Finding a given maximum zone-centre phonon frequency without LO shift among crystals of two elements

A maximum zone-centre phonon frequency without LO shift of 258.5 cm⁻¹, within 20.0 cm⁻¹, is sought among 13 crystals of two elements. The maximum zone-centre phonon frequency without LO shift of each candidate is obtained separately from a PET-OMAD-S calculation in UPET.

The mean atomic mass of every candidate is already known and is listed below.

```
candidate             mean atomic mass (u)
Sc2Fe (I4/mcm)                        48.6
K2Pt (antifluorite)                   91.1
PdSb2 (Pa-3)                         116.6
SrSi2 (R-3m)                          47.9
ZnAl2 (P-3m1)                         39.8
MoH (P4_2/mmc)                        48.5
Mg2Cd (antifluorite)                  53.7
SiGe3 (C2/m)                          61.5
La2Bi (I4/mmm)                       162.3
CdO (rock salt)                       64.2
Nb3Pt4 (I4/mmm)                      151.3
BeS (wurtzite)                        20.5
ZnF2 (rutile)                         34.5
```

Among crystals of two elements, a higher mean atomic mass has generally gone together with a lower maximum zone-centre phonon frequency without LO shift in earlier results, which helps to decide which candidate to try.

Starting with ZnF2, the calculation gives 501.9 cm⁻¹.

The value is too high, which points to a higher mean atomic mass. The next choice, SiGe3 at 61.5 u, yields 446.5 cm⁻¹.

By a linear estimate from the last two results, the target corresponds to a mean atomic mass near 153.1 u. The closest remaining candidate is Nb3Pt4 (151.3 u), which yields 228.3 cm⁻¹.

That is too low, so a crystal with a lower mean atomic mass is chosen next: PdSb2, whose mean atomic mass is 116.6 u. It gives 193.2 cm⁻¹.

Contrary to the rule of thumb, PdSb2 took the result further from the target, which shows that the mean atomic mass does not decide the matter alone. The search goes on. As the result is too low, the search moves to a lower mean atomic mass and takes K2Pt (91.1 u), which comes out at 118.1 cm⁻¹.

The result for K2Pt moved away from the target, against the rule of thumb, so the mean atomic mass is clearly not all that counts. The search continues nonetheless. Since the result lies below the target, the next candidate should have a lower mean atomic mass. The crystal CdO, with 64.2 u, gives 263.3 cm⁻¹.

With this the result falls inside the tolerance, which identifies the crystal that was looked for.